This section determines the strain along [11-20] under uniaxial stress for which AlCuO2 (R-3m) has a basal-plane lattice thermal conductivity at 300 K of 51.64 W/(m K), with a tolerance of 0.60 W/(m K). The calculations were done with VASP at the PBEsol level. Settings other than -0.75, 0, +0.75 and +1.5 % cannot be run.

A first calculation at 0 % yields 55.63 W/(m K). As the value is too high and one run gives no direction, a second calculation is performed at +0.75 %, with the result 53.07 W/(m K). A straight line through the last two runs reaches the target at about +1.17 %. The nearest available setting is +1.5 %, which gives 49.88 W/(m K). Settings +0.75 % and +1.5 % are adjacent among those available, and the target of 51.64 W/(m K) lies between their results. Neither result is within the tolerance. The closest is that of +0.75 %, at 53.07 W/(m K). Linear interpolation between the two results reaches 51.64 W/(m K) at about +1.09 %.